The objective is to find, among 14 crystals that contain oxygen, a crystal whose density is 7.212 g/cm³ within 0.200 g/cm³. Each candidate is calculated separately with r2SCAN in the unnamed plane-wave code. The mean atomic masses of the candidates are known beforehand and are tabulated below.

| candidate | structure | mean atomic mass (u) |
|---|---|---|
| GaAsO4 | P3_121 | 34.77 |
| InBiO3 | R3c | 74.36 |
| SrPb3O4 | I4mm | 96.65 |
| ZnCu5O6 | Amm2 | 39.93 |
| ZnAlGaO4 | R3m | 32.30 |
| ScBS2O | Cc | 27.18 |
| LiTaO3 | R-3c | 47.18 |
| BaHf2SnO6 | P4/mmm | 70.90 |
| HfSnO4 | P4/mmm | 60.20 |
| HfGe3O8 | P-42m | 43.70 |
| CsTlOs4O12 | I-4m2 | 71.68 |
| Ba2Al3FeO8 | P3 | 38.53 |
| SrZrAl2O6 | I-42m | 32.88 |
| ScTaVAlO8 | I-4 | 35.99 |

The selection relies on a trend seen in earlier results for crystals that contain oxygen: those with a higher mean atomic mass mostly have a higher density.

1. The first candidate is SrPb3O4, whose density comes out as 7.836 g/cm³.
2. With the result too high, a candidate with a lower mean atomic mass is selected, namely InBiO3 at 74.36 u. It yields 8.520 g/cm³.
3. Against the expected tendency, InBiO3 gives a result further from the target. The mean atomic mass evidently does not determine the outcome on its own, and the search proceeds. Since the result exceeds the target, the next candidate should have a lower mean atomic mass. This is HfSnO4 (60.20 u), which gives 9.217 g/cm³.
4. Contrary to the rule of thumb, the result for HfSnO4 is further from the target than before. This shows that the mean atomic mass is not all that matters, and the search goes on. To lower the result, the next crystal has a lower mean atomic mass: Ba2Al3FeO8, at 38.53 u. Its calculation gives 4.189 g/cm³.
5. Using a linear estimate from the last two results, the target corresponds to a mean atomic mass of about 51.56 u. LiTaO3 is closest with 47.18 u, and its calculation yields 7.387 g/cm³.

This crystal matches the target of 7.212 g/cm³ within the tolerance. The search ends after five runs.